We search 8 crystals of space group Fm-3m that contain fluorine for a density of 5.310 g/cm³ within 0.070 g/cm³, computing one candidate at a time with PW91 in SIESTA. You start from the known mean atomic masses of the candidates, listed below.

```
candidate	mean atomic mass (u)
Cs2CaHgF6	62.0
KNaZn2F6	30.7
Ba2LiAgF6	50.3
CsRbCd2F6	55.7
ZrNbF6	37.3
Cs2AuPtF6	77.2
Cs2NaInF6	51.8
Cs2CuF6	49.3
```

The choice follows a trend from earlier results for crystals of space group Fm-3m that contain fluorine. Where the mean atomic mass is higher, the density is mostly higher as well.

First you compute Cs2NaInF6 and get 4.664 g/cm³. The value is too low. Next is Cs2CaHgF6, whose mean atomic mass of 62.0 u is higher, and the result is 5.293 g/cm³. With 5.293 g/cm³, Cs2CaHgF6 is close enough to 5.310 g/cm³, and you stop after two runs.